# Screening crystals of space group Pm-3m for a desired longitudinal speed of sound

This search covers 13 crystals of space group Pm-3m. The target is a longitudinal speed of sound of 9.0 km/s, within 0.2 km/s, calculated with MACE-MPA-0 in MACE for one candidate at a time. Values of volume per atom from prior calculations are available for all candidates:

```
candidate  volume per atom (Å³)
Mn3InC                     12.7
Ce3ZrO8                    13.0
Eu3CoO4                    14.9
SrB6                       10.4
Nb15Al                     18.1
Zr4CN3                     12.4
Na4Cl3F                    21.4
MnZn3O4                    10.6
Ta4SiC3                    12.4
GaFe3N                     10.6
Pb4Te3S                    33.7
CaB6                       10.1
BaB6                       11.0
```

The choice is guided by earlier results for crystals of space group Pm-3m: in these, a larger volume per atom mostly accompanies a lower longitudinal speed of sound.

First, Na4Cl3F is calculated, giving 4.6 km/s. As the value is below the target, CaB6 is tried next, having a smaller volume per atom (10.1 Å³). It yields 9.5 km/s. By a linear estimate from the last two results, the target corresponds to a volume per atom of about 11.3 Å³. The nearest remaining candidate is BaB6, at 11.0 Å³. It gives 8.7 km/s. Since the result is too low, SrB6 is chosen next for its smaller volume per atom of 10.4 Å³. The result is 9.0 km/s. This crystal is the one sought, and the search ends here.